The aim is to find the biaxial strain in its plane that brings the film height of WTeSe (single layer) to 3.37 Å, within 0.01 Å. Each run is a MACE-MPA-0 calculation in MACE. For reference, the available settings are 0, +1.5, +3 and +4.5 %, and no others.

At 0 %, the first calculation yields 3.49 Å. A value above the target at the outermost setting leaves settings on one side only. The next, +3 %, yields 3.41 Å. A straight line through the last two runs reaches the target at about +4.5 %. The nearest available setting is +4.5 %, which gives 3.37 Å. This lies within the tolerance, so the search ends after three runs.

Below, the runs described in this text are set out in the order they were done.

| strain (%) | height (Å) |
|---|---|
| 0 | 3.49 |
| 3 | 3.41 |
| 4.5 | 3.37 |